Matching a wanted Fermi velocity within a set of crystals of space group Pmmm

The task is to find a crystal with a Fermi velocity of 3.36 ×10⁵ m/s, within 0.10 ×10⁵ m/s. There are 15 crystals of space group Pmmm to choose from. We calculate them one by one with PBEsol in VASP 6.6.1.

Earlier calculations give the volume per atom of each candidate. The table below lists them.

| candidate | volume per atom (Å³) |
|---|---|
| ZrWSi2 | 15.8 |
| AlCoRh | 15.5 |
| ZrTiSi2 | 15.8 |
| TiTaMo2 | 15.9 |
| NbVSi2 | 14.2 |
| VCoSi2 | 11.5 |
| TaW2Mo | 16.0 |
| HfPtSi2 | 15.2 |
| TaRu2W | 15.0 |
| MnFeNi2 | 10.8 |
| Nb2AlCu | 15.5 |
| Zr2GaRh | 17.6 |
| V2GeSn | 15.7 |
| TaCoNiIr | 12.8 |
| AlFeRe2 | 13.4 |

For crystals of space group Pmmm, earlier results link volume per atom and Fermi velocity. Where the volume per atom is larger, the Fermi velocity is mostly higher too. This helps us pick candidates.

First we calculate TaRu2W. Its Fermi velocity is 4.27 ×10⁵ m/s. Too high. We need a smaller volume per atom, so we take NbVSi2 (14.2 Å³). It gives 4.88 ×10⁵ m/s. The result for NbVSi2 moved away from the target, against the rule of thumb. So the volume per atom is not all that counts. We continue the search. Next, with a smaller volume per atom: TaCoNiIr (12.8 Å³), giving 2.77 ×10⁵ m/s. The straight line through the last two results reaches the target at a volume per atom of about 13.2 Å³, and AlFeRe2 (13.4 Å³) is closest among those left. It gives 3.42 ×10⁵ m/s. It is within the tolerance, so the search ends with this crystal.